### Identification among crystals of space group Immm of a crystal with a given transverse speed of sound

The question addressed here is which of 9 crystals of space group Immm reaches a transverse speed of sound of 5.74 km/s, with a tolerance of 0.09 km/s. It is answered by calculating the transverse speed of sound with MACE-MPA-0 in MACE 0.3.16, candidate by candidate.

Each candidate is listed below with its previously known mean atomic mass.

| candidate | mean atomic mass (u) |
|---|---|
| Cu2Ru | 76 |
| Y3Sb2P | 90 |
| Ta2NbC3 | 82 |
| LuSc2N3 | 51 |
| Ta3NbAl4O16 | 42 |
| YScB4 | 30 |
| Nb2PtSi2 | 87 |
| La3Si2N3O4 | 48 |
| Hf2TiO6 | 56 |

For crystals of space group Immm, previous results show a tendency for the transverse speed of sound to be lower where the mean atomic mass is higher. This is used to guide the search. The first candidate is Cu2Ru, whose transverse speed of sound comes out as 2.39 km/s. This lies below the target. With its lower mean atomic mass of 30 u, YScB4 is calculated next and gives 5.78 km/s. The result is within the tolerance, and the search ends with this crystal.